Calculations with PBE in Quantum ESPRESSO 7.5 were used to establish the biaxial strain in the (001) plane at which TiSiO4 (P2) attained a minimum direct gap of 3.80 eV, with a tolerance of 0.01 eV. The grid of settings comprised 0, +1.2, +2.4 and +3.6 % only.

The initial setting was 0 %, giving 3.88 eV. A value that was too high came from the first run, which used an extreme setting. The remaining settings all lay on one side, so +2.4 % was taken next, with a result of 3.72 eV. From the last two points, a linear estimate put the target at roughly +1.2 %. The closest setting, +1.2 %, was used next and gave 3.80 eV. With this result inside the tolerance, the search ended.

All runs described above are listed in the table below in the order in which they were performed.

| strain (%) | minimum direct gap (eV) |
|---|---|
| 0 | 3.88 |
| 2.4 | 3.72 |
| 1.2 | 3.80 |